Calculations with r2SCAN in VASP are used to locate the pressure at which the minimum direct gap of ZrTi2GeO8 (Cm) equals 3.385 eV to within 0.006 eV. Runs are available only at 0, 2.5, 5 and 10 GPa.

The search starts at 0 GPa, where the value is 3.348 eV. With the first run at an end of the range and its result too low, the remaining candidates lie on one side. 5 GPa is run next and gives 3.417 eV. From the last two runs, a straight line places the target at roughly 2.7 GPa, so the nearest available setting, 2.5 GPa, is run next and gives 3.381 eV. This is within the tolerance, and the search ends.

The complete set of runs, in the order they were made, appears in the table below.

```
pressure (GPa)  minimum direct gap (eV)
0                                 3.348
5                                 3.417
2.5                               3.381
```